**Searching crystals of three elements for a target effective hole mass**

We searched 8 crystals of three elements for one with an effective hole mass of 0.69 mₑ, within 0.02 mₑ. Each candidate was calculated in turn with PBEsol in VASP. Earlier calculations provide the band gap for all candidates. The table lists them.

```
candidate	band gap (eV)
Zn5HgSe6 (Pm)	0.59
Ba2SbCl (R-3m)	0.72
Cs2BrF (P4/mbm)	3.99
SrCa2S3 (P-3m1)	2.17
Zn5Se2S3 (I-4m2)	1.62
SnCO4 (P321)	0.91
Ga2In5P7 (R3m)	0.58
HfGeO3 (P4mm)	1.41
```

The choice of candidates followed a trend from earlier results for crystals of three elements. In these, the band gap and the effective hole mass mostly rise together.

1. For Ga2In5P7, the first candidate, the effective hole mass is 0.15 mₑ.
2. The result falls short of the target. SrCa2S3, with its larger band gap of 2.17 eV, gives 0.48 mₑ.
3. The value is too low. The next candidate, Cs2BrF, has a larger band gap of 3.99 eV and gives 1.03 mₑ.

The search ended without a match. From the results so far and the search rule, the wanted crystal should have a band gap between 2.17 eV and 3.99 eV. None of the untried candidates lies in this range. The closest result was that of SrCa2S3, with 0.48 mₑ.